For 10 crystals that contain boron, the question is which one reaches a band gap of 1.65 eV within 0.10 eV. One candidate after another is calculated with HSE06, using VASP 6.6.1. The geometries come from an earlier relaxation with r2SCAN.

For all candidates, the mean atomic mass is known already, as listed here.

```
candidate        mean atomic mass (u)
ScGa2BN4 (P3m1)                  31.4
ScIn2BN4 (P3m1)                  42.7
B5Sb2AsP2 (R3m)                  43.4
GaBO3 (R-3c)                     25.7
AlBAs2 (P3m1)                    46.9
Ga2InBAs4 (Pm)                   70.6
Al5BP6 (P3m1)                    27.6
ScAl2BN4 (P3m1)                  20.7
Mo3B2 (P4/mbm)                   61.9
B2AsN (Cm)                       27.6
```

For crystals that contain boron, earlier results indicate that the band gap is mostly smaller where the mean atomic mass is higher. This trend guides the choice.

1. Calculation begins with B5Sb2AsP2, which gives 1.00 eV.
2. The value is below the target. Moving to a lower mean atomic mass, the search turns to ScIn2BN4 (42.7 u), which gives 1.66 eV.

The result matches the target of 1.65 eV within the tolerance, so this is the crystal that was looked for.